The search looks for the share of Sn replaced by Zr that brings the lattice parameter a of BaSnO3 (cubic perovskite) to 4.138 Å within 0.003 Å, using PBEsol calculations in GPAW. Only the settings 0, 33.3, 66.7 and 100 % are available for runs.

At 0 %, the first calculation gives 4.123 Å. The first run was made at an end of the range, and its value falls short of the target. This leaves settings on one side only, and 66.7 %, run next, gives 4.159 Å.

From a straight line through the last two results, the target lies near 28 %. At 33.3 %, the closest available setting, the result is 4.140 Å. This meets the target 4.138 Å within the tolerance. The search ends here, after three runs.